Finding a crystal with a given formation energy among crystals of four elements

The question here is which of 13 crystals of four elements has a formation energy of -0.13 eV/atom, to within 0.03 eV/atom. We calculate the formation energy for one candidate at a time with PBE+D3(BJ) in VASP 6.6.1. We already have the volumes per atom of all the candidates from earlier work:

```
candidate     structure  volume per atom (Å³)
Sb2As2Te3Se3         Pm                27.567
Al2AsNO8           P222                14.408
Ga7InSe7S          P3m1                24.703
Al2GaSe2S            Cm                23.465
HfTaSn2S8          P2/m                21.844
AgSbP2Se6            C2                24.996
W2Sn2SeS7          P3m1                19.878
W3MoSe2S6          P3m1                17.954
GaInAsP            P3m1                24.230
SiGeBi2Cl2         Pmm2                30.247
Nb2Mo2TeSe7          Pm                20.983
ScBi2SbTe6          R3m                31.875
Al2B4SbN5          Amm2                13.203
```

Among crystals of four elements, a larger volume per atom has mostly gone with a higher formation energy in earlier results. We use this to choose the next candidate.

A first calculation, for Ga7InSe7S, yields a formation energy of -0.55 eV/atom. The result is too low. Choosing a larger volume per atom, we take SiGeBi2Cl2, whose volume per atom is 30.247 Å³, and get 0.02 eV/atom. From a straight line through the last two results, the volume per atom we want is about 28.788 Å³. The nearest remaining candidate is Sb2As2Te3Se3 (27.567 Å³), giving -0.08 eV/atom. The linear estimate from the last two results is a volume per atom of about 26.227 Å³. The closest remaining candidate is AgSbP2Se6, at 24.996 Å³, which gives -0.12 eV/atom. That makes this the crystal we were after, and the search is complete.